Searching films that contain sulfur for a wanted ionisation energy

Question: which of these 11 films that contain sulfur reaches an ionisation energy of 5.79 eV, within 0.08 eV? We answer it with PBE in GPAW, one candidate per run.

Earlier calculations provide one more number per candidate, the mean nearest-neighbour distance. See the table.

```
candidate             crystal structure                    film  mean nearest-neighbour distance (Å)
Cd2SeS(11-20)                         –  8 Å, Se at the surface                                2.554
CdHgTeS(11-20)                      R3m                   6.7 Å                                2.611
Si5S2O8(001)                          –   9 Å, S at the surface                                1.678
ZnPbSeS(10-10)                   P6_3mc                   3.4 Å                                2.470
SiS2(110)                         I-42d                   8.0 Å                                2.084
Mg3Cd3Te2SeS3(10-10)               P31m                   6.5 Å                                2.513
CuInS2(11-20)                      P3m1                   3.9 Å                                2.302
Pb5SeS4(010)                       C2/m                   4.3 Å                                2.738
Cs2Rb2Se3S3(010)                     Cm                  15.9 Å                                2.722
InCuSeS(11-20)                      R3m                   6.0 Å                                2.365
Ge4Se5S3(100)                        C2                  15.3 Å                                2.315
```

Among films that contain sulfur, the ionisation energy is mostly lower where the mean nearest-neighbour distance is larger. This is known from earlier results. We choose candidates with it in mind.

The search begins with SiS2(110), which gives 6.76 eV.

The result is too high. Next comes a crystal with a larger mean nearest-neighbour distance. We take ZnPbSeS(10-10) (2.470 Å) and get 5.25 eV.

A straight line through the last two results puts the target at a mean nearest-neighbour distance of about 2.332 Å. Of the crystals left, Ge4Se5S3(100) comes nearest, with 2.315 Å. It gives 5.75 eV.

This matches the target of 5.79 eV. The search ends here.